Consider GaS (R-3m). Calculations with HSE06+D3 in VASP are used to find the strain along [11-20] under uniaxial stress at which its minimum direct gap equals 2.419 eV, to within 0.020 eV. Runs are available only at -1.2, 0, +1.2 and +2.4 %, and no intermediate settings may be used.

Our first run is made at 0 %, and it gives 2.679 eV. We are above the target and do not yet know the direction to move in, so we calculate at +1.2 % as well and get 2.537 eV. A straight line through the last two runs reaches the target at about +2.2 %. The nearest available setting is +2.4 %, and it gives 2.415 eV. That is close enough to 2.419 eV to meet the tolerance, and the search is therefore finished.